For GaTe (single layer), we look for the strain along a shortest lattice vector under uniaxial stress that gives a minimum direct gap of 2.30 eV within 0.01 eV. Each run is a calculation with rSCAN in GPAW. The geometries entering these calculations come from an earlier relaxation with PBEsol. Calculations can be carried out only at the following settings: -0.75, 0, +0.75 and +1.5 %.

At -0.75 %, the calculation yields 2.50 eV.
An initial value above the target, obtained at the limit of the range, left settings on only one side to try. Next was +0.75 %: 2.37 eV.
According to a straight line through the last two points, the target lies at roughly +1.56 %. At +1.5 %, the nearest available setting, the value is 2.30 eV.
The search ends here after three runs: +1.5 % gives 2.30 eV, which meets the target.

The following table records each of the preceding runs, arranged in the order in which they were made.

| strain (%) | minimum direct gap (eV) |
|---|---|
| -0.75 | 2.50 |
| 0.75 | 2.37 |
| 1.5 | 2.30 |